Finding the pressure that gives AlBN2 (Pmm2) a chosen density

Here the pressure serves as the setting to be tuned. The goal is a density of 2.53 g/cm³ for AlBN2 (Pmm2), within 0.01 g/cm³, as calculated with r2SCAN+D3(BJ) in VASP. The search is restricted to 0, 1.5, 3 and 4.5 GPa, since runs are possible at these settings alone.

A first calculation is made at 0 GPa. It yields 2.35 g/cm³. The value obtained so far was too low. It is known that pressure raises the density. The next run therefore used 3 GPa, on the side this points to. It gave 2.53 g/cm³. With this result, the target of 2.53 g/cm³ is met within the tolerance. The search is complete.